Calculations with r2SCAN in GPAW were performed for one candidate at a time, to identify which of 15 crystals of three elements has a minimum direct gap of 1.12 eV within 0.20 eV. Earlier calculations give the following values of the formation energy for the candidates.

```
candidate           formation energy (eV/atom)
Y3ScO6 (R-3)                           -3.8973
Cs3AuSe (P6_3/mmc)                     -0.7219
ScNbO4 (P-4m2)                         -3.2463
TaNbO5 (Pmc2_1)                        -2.9048
Al6PN5 (Cm)                            -1.2619
Au2BrCl (P3m1)                          0.0174
Al3Ga2Sb5 (Imm2)                       -0.2636
YGaN2 (P-4m2)                          -0.9518
Ga3In5Te8 (C2)                         -0.3597
LuAl3O6 (R3)                           -3.3318
Al2Hg3S6 (R3)                          -0.6963
Pb4SeS3 (C2/m)                         -0.6788
WMoO6 (P4mm)                           -2.1814
ZrTiO4 (P2_12_12)                      -3.4851
Rb4SiO4 (P-1)                          -2.1219
```

Within crystals of three elements, earlier results link a higher formation energy to a smaller minimum direct gap in most cases. The candidates were chosen on this basis. The search starts with TaNbO5, which gives 3.18 eV. Since the value exceeds the target, Al6PN5 was taken next because of its higher formation energy of -1.2619 eV/atom. The result is 1.27 eV. This crystal meets the criterion, and the search stops here.